The question is at which biaxial strain in the (001) plane the density of Pb6Te3SeS2 (Pmmm) reaches 7.929 g/cm³, within 0.010 g/cm³. We answer it with PBEsol calculations in CP2K. The settings we can actually compute are -1.5, -0.75, 0, +0.75 and +1.5 %, and no others.

We start at 0 % and get 7.864 g/cm³. So far the result is too low. The physics helps here: stretching a crystal usually lowers its density. Following that, we run −0.75 % and obtain 7.935 g/cm³.

This is close enough to 7.929 g/cm³, within the tolerance. The search ends after two runs. Between the runs, a setting of about −0.687 % would hit 7.929 g/cm³ exactly.